Screening crystals of space group I-4m2 that contain sulfur for a target formation energy

Using ABINIT 10.8.3 with PBE, I went through 13 crystals of space group I-4m2 that contain sulfur one at a time to find one with a formation energy of -0.52 eV/atom, within 0.03 eV/atom.

Known mean atomic mass for all candidates:

| candidate | mean atomic mass (u) |
|---|---|
| Y2GeS4 | 54.1 |
| Zn4BeS5 | 43.1 |
| Cd5TeSe2S2 | 91.2 |
| Zn5TeS4 | 58.3 |
| Cd3Te2S | 104.1 |
| CdHg4S5 | 107.5 |
| Mg5TeS4 | 37.7 |
| Be5TeS4 | 30.1 |
| Zn5TeSe2S2 | 67.7 |
| Cd5TeS4 | 81.8 |
| MgZn4S5 | 44.6 |
| Mg5TeSe2S2 | 47.1 |
| Zn4CdS5 | 53.4 |

For crystals of space group I-4m2 that contain sulfur, previous results show the formation energy is mostly higher where the mean atomic mass is higher. We use this to pick the next candidate.

Starting with Be5TeS4, the calculated formation energy is -0.87 eV/atom. The result is below the target, so the next candidate should have a higher mean atomic mass. Y2GeS4 has 54.1 u and comes out at -1.49 eV/atom. With Y2GeS4, the result moved off target despite its mean atomic mass. The search goes on. To raise the value, a candidate with a higher mean atomic mass was selected. Cd3Te2S, with 104.1 u, gave -0.50 eV/atom. This crystal fits the target of -0.52 eV/atom. The search ends here.